## Screening crystals that contain gallium by maximum zone-centre phonon frequency without LO shift

Target: a maximum zone-centre phonon frequency without LO shift of 399.83 cm⁻¹, tolerance 20.00 cm⁻¹, among 14 crystals that contain gallium. The calculations use SevenNet-0 in SevenNet 0.13.0 and treat one candidate at a time. Earlier calculations give the bulk modulus of each candidate:

\begin{tabular}{lrr}
\hline
candidate & structure & bulk modulus (GPa) \\
\hline
GaAlAs2 & R3m & 63.0 \\
GaBiO4 & P3\_121 & 19.6 \\
Al4GaP5 & I-4 & 82.3 \\
GaHgSn2O6 & R3 & 116.6 \\
YSc2Ga2N5 & Immm & 197.4 \\
LaGa2BiO6 & P4/mmm & 174.1 \\
AlGaInP3 & Imm2 & 72.5 \\
AlGa3InSb5 & Imm2 & 41.3 \\
ScGa2InO6 & P3m1 & 164.6 \\
Ga2Cd3O6 & R3m & 117.1 \\
LaYGa2O6 & P-3m1 & 151.8 \\
MnGaNiRh & Pmmm & 139.3 \\
Al2Ga4As3P3 & P-4m2 & 72.5 \\
Ga5InAs6 & R3 & 54.1 \\
\hline
\end{tabular}

In crystals that contain gallium, a higher bulk modulus usually comes with a higher maximum zone-centre phonon frequency without LO shift, according to earlier results. The search relies on this.

The first candidate is Ga2Cd3O6, with a maximum zone-centre phonon frequency without LO shift of 538.54 cm⁻¹.

The result exceeds the target. We move to a lower bulk modulus and pick AlGaInP3 (72.5 GPa), which gives 391.02 cm⁻¹.

The result matches the target of 399.83 cm⁻¹ within the tolerance. This is the crystal the search looks for.